Screening films with (001) faces by electron affinity

Calculations with r2SCAN in VASP 6.6.1 are run on 11 films with (001) faces, one after the other, until one has an electron affinity of 3.91 eV within 0.10 eV. The crystal structures were relaxed beforehand with PBEsol. The table below lists the band gap of each candidate from earlier calculations.

```
candidate,crystal structure,film,band gap (eV)
SiGe2F(001),–,"10 Å, H-capped, F at the surface",0.945
TiO2(001),–,"9 Å, O at the surface",3.034
AgF(001),rock salt,4.9 Å,0.672
NbGaO4(001),C2/m,6.3 Å,4.204
Si3Ge(001),P2/m,"13.4 Å, H-capped",0.873
ZrGeSO3(001),–,"10 Å, S at the surface",1.503
TiGeO4(001),P-42_1m,17.6 Å,1.983
AlGaInN3(001),P2_1,9.8 Å,2.043
RuSe2(001),Pa-3,5.9 Å,0.657
ZrO2(001),–,"8 Å, Zr at the surface",3.530
CaO(001),rock salt,7.2 Å,3.342
```

For films with (001) faces, a larger band gap mostly goes with a smaller electron affinity. The choice of candidate follows this.

A first calculation on ZrGeSO3(001) gives 4.78 eV. The value is above the target, so we pick a larger band gap. AlGaInN3(001) has 2.043 eV and gives 4.30 eV. The result exceeds the target. We move to CaO(001), with a larger band gap of 3.342 eV, and get 0.89 eV. Too low. Next is TiO2(001), whose band gap is smaller at 3.034 eV. The result is 3.88 eV. This is the crystal sought. The search ends after four runs.